The aim is to establish, by PBE calculations in GPAW 26.7.0, the biaxial strain in the (0001) plane at which the volume per atom of ScVC2 (R-3m) equals 10.42 Å³ to within 0.02 Å³. The settings that can be calculated are -0.75, 0, +0.75 and +1.5 %. Values in between cannot be run.

The initial run was made at +1.5 % and gave 10.72 Å³. With the current result too high, the search moves to +0.75 %, because stretching a crystal usually gives it more volume. The new value is 10.62 Å³. On a linear estimate the target lies at roughly -0.75 %, so the next run was at -0.75 %. It gives 10.41 Å³. The value falls within tolerance, which concludes the search after three runs.

The runs described above are listed below in the order in which they were carried out.

| strain (%) | volume per atom (Å³) |
|---|---|
| 1.5 | 10.72 |
| 0.75 | 10.62 |
| -0.75 | 10.41 |